### Density of Si (R-3) and the biaxial strain in the (0001) plane required for a given value

The task is to find the biaxial strain in the (0001) plane at which Si (R-3) has a density of 2.491 g/cm³, to within 0.007 g/cm³. The answer is sought through PBE calculations in VASP 6.6.1. Calculations are available at the following settings only: -2, -1, 0, +1 and +2 %.

Starting at 0 %, one obtains 2.562 g/cm³. It is known that stretching a crystal usually lowers its density. With the current value too high, the appropriate next setting is therefore +2 %, giving 2.488 g/cm³. The result meets the target within the tolerance, and the search stops here, after two runs. By interpolation between runs, the setting for exactly 2.491 g/cm³ is roughly +1.92 %.